Finding the share of As replaced by P at which AlGa3In2As6 (C2) reaches the wanted transverse speed of sound

We want to know at which share of As replaced by P the transverse speed of sound of AlGa3In2As6 (C2) comes to 2.838 km/s, give or take 0.030 km/s. The calculations were done with PET-MAD-S 1.6+D3(BJ) in UPET. I should say that runs are possible at 16.7, 50, 83.3 and 100 % and at nothing in between.

Starting at 16.7 %, the result was 2.676 km/s. The first run was at one end of the available settings, and its result came out too low. That leaves only the settings on one side, so the next run used 50 %, which gives 2.858 km/s. This result is close enough to 2.838 km/s, so no further runs are needed. The search took two runs in total. Between the runs, an interpolation puts exactly 2.838 km/s at about 46.3 %.